For Li3Bi (Fm-3m), which strain along [111] under uniaxial stress gives a volume per atom of 18.49 Å³, within 0.03 Å³? Each run is a PBEsol calculation in GPAW. Runs can be made only at -2.25, -1.5, -0.75 and 0 %. Settings in between cannot be run.

First run: 0 %, giving 18.57 Å³. Because stretching a crystal usually gives it more volume and the current value is too high, the next setting to try is -1.5 %. This yields 18.30 Å³. Draw a straight line through the last two results. It meets the target at roughly -0.44 %. Next run: -0.75 %, giving 18.43 Å³. The search ends without a match. The target 18.49 Å³ falls between the results for -0.75 % and 0 %, two neighbouring settings. Neither lies within the tolerance. -0.75 % comes closest, at 18.43 Å³. Linear interpolation puts the target near -0.43 %.